Starting from 12 crystals that contain arsenic, candidates were calculated one by one with RPBE in VASP to find one with a bulk modulus of 69.4 GPa, within 4.0 GPa.

Before the search, the volume per atom of each candidate was already known from earlier calculations:

\begin{tabular}{lrr}
\hline
candidate & structure & volume per atom (Å³) \\
\hline
Al3As2P & I-4m2 & 23.07 \\
In2AsP & P-4m2 & 28.90 \\
Ga3BAs4 & P-43m & 21.56 \\
Ga3AlAs4 & P-43m & 24.37 \\
InAs & zinc blende & 30.63 \\
GaAs & zinc blende & 24.49 \\
RuAs2 & Pnnm & 17.46 \\
Ga3InAs4 & P-43m & 26.02 \\
Al4AsP3 & P-43m & 21.90 \\
GaInAs2 & P-4m2 & 27.48 \\
AlAs & rock salt & 19.02 \\
NbAs & I4\_1md & 18.14 \\
\hline
\end{tabular}

In earlier results for crystals that contain arsenic, those with a larger volume per atom mostly had a lower bulk modulus, and this trend guided the search.

The first candidate was In2AsP, with a bulk modulus of 48.6 GPa.

To raise the value, a smaller volume per atom was needed. Ga3InAs4, with a volume per atom of 26.02 Å³, came next and gave 51.4 GPa.

Being too low, this pointed to a crystal with a smaller volume per atom. The choice was Ga3AlAs4, with 24.37 Å³, and it gave 57.7 GPa.

The straight line through the two latest results met the target at a volume per atom of about 21.31 Å³, and Ga3BAs4, at 21.56 Å³, was the nearest candidate left. It gave 66.9 GPa.

The value was within the tolerance, so this crystal was taken as the result of the search.